## Finding the strain along [001] under uniaxial stress that gives HfSi3Ge2N8 (Cm) a chosen band gap

The task: find the strain along [001] under uniaxial stress at which HfSi3Ge2N8 (Cm) has a band gap of 1.37 eV, within 0.01 eV. We calculate with PBEsol in VASP 6.6.1. We treat the settings as a discrete list: 0, +0.8, +1.6 and +2.4 %. A run at any value outside this list is not possible.

We begin at +1.6 %, which gives 1.43 eV.

Too high. With only one run we lack a direction, so we calculate at +0.8 % and find 1.47 eV.

The last two runs, joined by a straight line, put the target at about +2.80 %. We take +2.4 % as the nearest setting and find 1.37 eV.

The result matches 1.37 eV within the tolerance, which ends the search.